**Computational search for a given density of states near the Fermi level in crystals of space group Pm**

Among 13 crystals of space group Pm, one with a density of states near the Fermi level of 0.17 states/eV per atom, within 0.02 states/eV per atom, is sought. The density of states near the Fermi level is calculated for one candidate at a time at the PBE level with the unnamed plane-wave code.

Earlier calculations provide the mean nearest-neighbour distance of every candidate, and these values are collected below.

```
candidate    mean nearest-neighbour distance (Å)
FeMoPbP                                     2.42
NbCo3Ru3Mo                                  2.59
CoPt3Si3Ge                                  2.40
NiPdSiGe                                    2.38
NiPd2PtSi4                                  2.39
TaSi3Ge2C2                                  2.05
CoNi3Si4                                    2.28
Hf2Ta3CrSb2                                 2.71
Hf2Ti2VSi3                                  2.55
NiPt3Si3Ge                                  2.42
TaNb3N4                                     2.05
Zr2TiNiSi4                                  2.51
ZrTi3Si4                                    2.52
```

Earlier results for crystals of space group Pm show that a larger mean nearest-neighbour distance mostly goes with a higher density of states near the Fermi level, and this trend is used to guide the choice of candidates. Calculation of the first candidate, NiPd2PtSi4, gives 0.30 states/eV per atom. As the result is too high, CoNi3Si4 is calculated next, its mean nearest-neighbour distance of 2.28 Å being smaller. It yields 0.28 states/eV per atom. Since this result is too high, a crystal with a smaller mean nearest-neighbour distance is selected next: TaSi3Ge2C2, with 2.05 Å, which gives 0.18 states/eV per atom. This result is within the tolerance, so this crystal was identified as the one sought.